Selecting a crystal from crystals that contain oxygen by its transverse speed of sound

The task is to find, among 10 crystals that contain oxygen, one with a transverse speed of sound of 3.07 km/s to within 0.07 km/s. I run PBEsol in VASP 6.6.1 for one candidate after another. The volume per atom of each candidate is known from earlier calculations and is listed below.

```
candidate   structure  volume per atom (Å³)
Mg3CdO4         P-43m                  12.9
Li2NiO2          Immm                   9.2
Y2ScAlO6          R-3                  11.2
K3Mo2IO7     P6_3/mmc                  19.4
SrSb2O6         P-31m                  14.6
BaSrTaAlO6      F-43m                  12.2
Rb2MoO4        spinel                  19.3
Na4SeSO8         F222                  13.4
Ba2NiMoO6       Fm-3m                  12.8
ZrHfGe2O8       I-4m2                  11.6
```

For crystals that contain oxygen, earlier results link a larger volume per atom to a lower value of transverse speed of sound in most cases. I pick candidates with this in mind. My first run is for SrSb2O6, and the result is 2.97 km/s. Too low, so I move to a smaller volume per atom and pick Na4SeSO8 (13.4 Å³). The result is 2.68 km/s. With Na4SeSO8 the result went the wrong way, which shows that the volume per atom is not the only factor. I carry on. Since the value is too low, we try ZrHfGe2O8, whose volume per atom is smaller at 11.6 Å³. The result is 3.69 km/s. A straight line through the last two results puts the target at a volume per atom of about 12.7 Å³. Of the candidates left, Ba2NiMoO6 comes nearest, with 12.8 Å³, and it gives 3.30 km/s. The straight line through the last two results crosses the target at a volume per atom near 13.5 Å³. The nearest candidate still open is Mg3CdO4, with 12.9 Å³, and its result is 3.04 km/s. With this crystal the search is complete after five runs.